Here it is shown how one of 13 crystals that contain gallium can be found with a band gap within 0.200 eV of 1.655 eV. Each calculation is made with HSEsol in VASP and covers a single candidate. For the relaxation of the crystal structures, which was done before these calculations, PBEsol had been used. The mean atomic mass of each candidate is already known and is listed in the following table.

```
candidate	mean atomic mass (u)
Ga2CdS4 (I-4)	54
GaInBi2 (P-4m2)	151
NaGaSe2 (I-42d)	63
Sc2GaN3 (Immm)	34
GaAlAs2 (P-4m2)	62
Sc2GaN3 (P-3m1)	34
Zn2Al3GaO8 (R-3m)	29
Al3GaP2N2 (Pm)	30
AlGa3Sb4 (Cc)	90
Y2GaInO6 (P-6m2)	46
Ga2InSbP2 (P3m1)	73
GaIn2AsP2 (Imm2)	73
Ga2SbAs (P-4m2)	84
```

From earlier results it is known that, for crystals that contain gallium, the band gap is mostly smaller when the mean atomic mass is higher. This rule, which is limited to crystals that contain gallium, is followed here.

1. The search is started with Ga2InSbP2. Its band gap comes out as 0.000 eV.
2. A lower mean atomic mass should bring the value up, so Sc2GaN3 (P-3m1) is chosen, with 34 u. Its result is 1.815 eV.

The target, 1.655 eV, is met within the tolerance, so the search ends with this crystal after two runs.